**Looking for the right maximum zone-centre phonon frequency without LO shift among crystals that contain cadmium**

We're looking among 11 crystals that contain cadmium for one with a maximum zone-centre phonon frequency without LO shift of 256.0 cm⁻¹, to within 10.0 cm⁻¹. We work through them one by one, using PET-OMat-S in UPET 0.3.1. Here is the bulk modulus of each candidate, from earlier calculations:

| candidate | bulk modulus (GPa) |
|---|---|
| Cd4Hg2Se5S (P3m1) | 45 |
| Zn2Cd2Te3Se (P3m1) | 39 |
| Mg3Zn2CdS6 (P3m1) | 58 |
| CdSnS2 (R-3m) | 61 |
| Mn6Cd2CN (P4/mmm) | 90 |
| MnAl9CdMo (P-6m2) | 73 |
| MnZnCdSe3 (Imm2) | 49 |
| CdCo2O3 (P3m1) | 112 |
| MgCd2HgS4 (P3m1) | 53 |
| ZnCd7Te4S4 (R3m) | 42 |
| Be3Cd2TeS4 (R3m) | 59 |

So to pick the next candidate, we lean on what earlier results show for crystals that contain cadmium: those with a higher bulk modulus mostly have a higher maximum zone-centre phonon frequency without LO shift.

1. Starting with Mg3Zn2CdS6, the result is 386.0 cm⁻¹.
2. Since the result is above the target, we pick Zn2Cd2Te3Se with its lower bulk modulus of 39 GPa. That gives 202.5 cm⁻¹.
3. A straight line through the last two results puts the target at a bulk modulus of about 45 GPa. The closest remaining candidate is Cd4Hg2Se5S, at 45 GPa, and it gives 253.2 cm⁻¹.

That's within the tolerance of the target, so we have found our crystal.